The question is which biaxial strain in the (0001) plane brings the volume per atom of TiSn2Se2S4 (P-3m1) to 22.30 Å³, within 0.05 Å³. Calculations with PET-MAD-S 1.6+D3(BJ) in UPET answer it. Runs are possible only at -1.6, -0.8, 0, +0.8 and +1.6 %.

First setting: 0 %. Result: 22.80 Å³. The value so far is too high. It is known that stretching a crystal usually gives it more volume. This points to -0.8 %. The run there gave 22.54 Å³.

Fitting a straight line to the last two points puts the target at about -1.54 %. The run at -1.6 %, the nearest option, gives 22.28 Å³. The result lies within the tolerance. No further runs are needed.